I look for a band gap of 1.6 eV, within 0.1 eV, among 13 films with (110) faces. The calculations are done with LDA in GPAW 26.7.0, one crystal at a time. Earlier calculations give me the mean nearest-neighbour distance for each candidate, as follows.

| candidate | crystal structure | film | mean nearest-neighbour distance (Å) |
|---|---|---|---|
| Na2S(110) | antifluorite | 20.3 Å | 2.74 |
| CuPN2(110) | I-42d | 4.6 Å | 1.66 |
| InAlN2(110) | I-42d | 8.2 Å | 1.90 |
| SiO2(110) | I-4 | 6.2 Å | 1.58 |
| AgGaS2(110) | I-42d | 5.9 Å | 2.28 |
| ZrO2(110) | I4_1/amd | 5.6 Å | 1.94 |
| CaO(110) | rock salt | 13.3 Å | 2.28 |
| LiMg2Ga(110) | Heusler | 9.2 Å | 2.81 |
| K2Se3(110) | Cmc2_1 | 12.0 Å | 2.71 |
| TiRu(110) | CsCl type | 10.7 Å | 2.56 |
| TiWSi4(110) | F222 | 4.0 Å | 2.53 |
| ZnGeAs2(110) | I-42d | 4.0 Å | 2.35 |
| LuPtBi(110) | half-Heusler | 11.5 Å | 2.76 |

Within films with (110) faces, earlier results point to a trend: the mean nearest-neighbour distance and the band gap mostly move in opposite directions. I choose the next candidate with this in mind.

1. I start with LuPtBi(110), whose band gap comes out at 0.0 eV.
2. Since the value lies below the target, I choose a crystal with a smaller mean nearest-neighbour distance. This is AgGaS2(110) (2.28 Å), which gives 1.6 eV.

The result lies within the tolerance of the target, which makes this the crystal I wanted.